This section asks one question. What biaxial strain in the (0001) plane gives Zn2CdHgS4 (P3m1) a band gap of 1.677 eV, within 0.005 eV? Runs with GLLB-SC in GPAW settle it. A separate relaxation with r2SCAN gave the crystal structures used here. The calculations can be done at 0, +1, +2 and +3 % only.

The first run, at 0 %, gives 1.590 eV.
The search started from an extreme setting. That run gave a value that was too low. All remaining settings therefore lie on one side. The next choice was +1 %, which gave 1.637 eV.
The last two runs define a straight line. It meets the target near +1.9 %. The nearest setting we can use is +2 %, which gives 1.678 eV.
The result lies within the tolerance. No further runs are needed.